Runs with Stillinger-Weber in LAMMPS were made to find the biaxial strain in the (0001) plane at which ZnS (P6_3mc) had a density of 4.056 g/cm³, within 0.006 g/cm³. The set of settings at which runs could be made was restricted to -1.6, -0.8, 0, +0.8 and +1.6 %.

Starting at 0 %, the calculated value was 4.097 g/cm³. The run left the value too high. As stretching a crystal usually lowers its density, the setting was moved to +1.6 %, and the result was 4.039 g/cm³.

A linear estimate from the last two runs put the target at about +1.13 %, so the next run was made at the nearest available setting, +0.8 %. It gave 4.068 g/cm³. No available setting met the tolerance. Settings +0.8 % and +1.6 % were neighbours whose results bracketed the target of 4.056 g/cm³, yet both fell outside the tolerance. The closest result, 4.068 g/cm³, came from +0.8 %. Linear interpolation between them placed the target at about +1.13 %.

Each run from the steps above appears in the table below, listed in the order of execution.

| strain (%) | density (g/cm³) |
|---|---|
| 0 | 4.097 |
| 1.6 | 4.039 |
| 0.8 | 4.068 |